Runs with r2SCAN in VASP are used to find the strain along [100] under uniaxial stress at which the density of VPt (Pmma) equals 14.368 g/cm³ within 0.010 g/cm³. Calculations are available only at the following settings: 0, +1.2, +2.4 and +3.6 %.

A first calculation at +1.2 % yields 14.454 g/cm³.
So far the result is too high. It is known that stretching a crystal usually lowers its density. The search therefore continues with +3.6 % and obtains 14.280 g/cm³.
From the last two runs, a linear estimate gives about +2.4 %. The closest available setting, +2.4 %, yields 14.369 g/cm³.
This meets the target: at +2.4 % the value is 14.369 g/cm³, after three runs.

The table below lists every run described above, in the order in which it was made.

| strain (%) | density (g/cm³) |
|---|---|
| 1.2 | 14.454 |
| 3.6 | 14.280 |
| 2.4 | 14.369 |